Calculations with LAK in VASP show at which share of O replaced by Se the extinction coefficient at 193 nm of MgO (rock salt) comes to 1.48, within 0.10. The available settings are 0, 25, 75 and 100 %. No others can be used.

We start at 100 %. The result is 2.71. The search started from an extreme setting. That run gave a value that was too high. All remaining settings therefore lie on one side. The next choice was 75 %, which gave 1.42. The value falls within the tolerance. The search took two runs in all. The runs suggest, by interpolation, that 1.48 is reached exactly at about 76.2 %.